## Tuning the strain along [1-100] under uniaxial stress to reach a chosen volume per atom in GaAlN2 (P3m1)

Here is the question. At which strain along [1-100] under uniaxial stress does the volume per atom of GaAlN2 (P3m1) reach 11.275 Å³, within 0.010 Å³? We answer it with PBE calculations in VASP. Nothing between the listed points is computed. The available settings are 0, +1.2, +2.4 and +3.6 %.

First try: 0 %. That gives 11.197 Å³. Right now we are too low. From physics, stretching a crystal usually gives it more volume. So the next run should use +1.2 %. That run gives 11.269 Å³. That is close enough to the target. The search took two runs.